## Search over biaxial strain in the (0001) plane for a wanted volume per atom of Bi2TeI (R-3m)

It was to be found at which biaxial strain in the (0001) plane the volume per atom of Bi2TeI (R-3m) comes to 36.809 Å³, within 0.040 Å³. For this, calculations were run with PBE+D3(BJ) in VASP 6.6.1. Runs can only be carried out at the following settings: -1.5, -0.75, 0, +0.75 and +1.5 %.

At 0 %, the first run gave 36.604 Å³. So far the value is too low. The next setting, +1.5 %, was picked on the side indicated by the fact that stretching a crystal usually gives it more volume, and it gave 37.004 Å³. A linear estimate from the last two runs puts the target at about +0.77 %, so the nearest setting available, +0.75 %, was used next. It gave 36.812 Å³. With this result the target of 36.809 Å³ is reached within the tolerance, and the search was ended after three runs.